**A search of films with (10-10) faces that contain nitrogen for a specified minimum direct gap**

Which of 13 films with (10-10) faces that contain nitrogen has a minimum direct gap of 1.461 eV, within 0.090 eV? We calculated the minimum direct gap with PBE in VASP 6.6.1, one candidate at a time.

As a starting point, the table below lists the mean nearest-neighbour distance of each candidate as obtained in earlier calculations.

```
candidate           crystal structure                     film  mean nearest-neighbour distance (Å)
AlN(10-10)                   wurtzite                    8.1 Å                                1.830
Sc2AlN3(10-10)                      –   8 Å, Sc at the surface                                2.010
Ga3InN4(10-10)                      –  11 Å, In at the surface                                1.964
InN(10-10)                   wurtzite                   12.4 Å                                2.135
GaAlN2(10-10)                    R-3m                    3.4 Å                                1.917
GaN(10-10)                          –  11 Å, Ga at the surface                                1.911
B6As2PN3(10-10)                  P31m                   13.4 Å                                1.669
Al5GaN6(10-10)                   P31m                    9.4 Å                                1.857
ScAl4N5(10-10)                      –  14 Å, Sc at the surface                                1.906
Lu2Sc4Al3N9(10-10)                  –   8 Å, Lu at the surface                                2.034
AlGa2In3N6(10-10)                P31m                   15.2 Å                                1.975
Sc2InN3(10-10)                  P-3m1                   11.2 Å                                2.140
Ga3AlN4(10-10)                      –  11 Å, Al at the surface                                1.891
```

Among films with (10-10) faces that contain nitrogen, a larger mean nearest-neighbour distance has mostly been found together with a smaller minimum direct gap in earlier results, and the selection of candidates was guided accordingly.

The calculation for Ga3AlN4(10-10), taken first, gives 1.710 eV. The value lies above the target. The next candidate, GaAlN2(10-10), has a larger mean nearest-neighbour distance of 1.917 Å and gives 0.303 eV. To raise the result, we selected a crystal with a smaller mean nearest-neighbour distance: ScAl4N5(10-10), at 1.906 Å. Its calculation yields 1.728 eV. To lower the result, we selected a crystal with a larger mean nearest-neighbour distance: GaN(10-10), at 1.911 Å. Its calculation yields 1.490 eV. With the tolerance met, this crystal is identified as the one sought.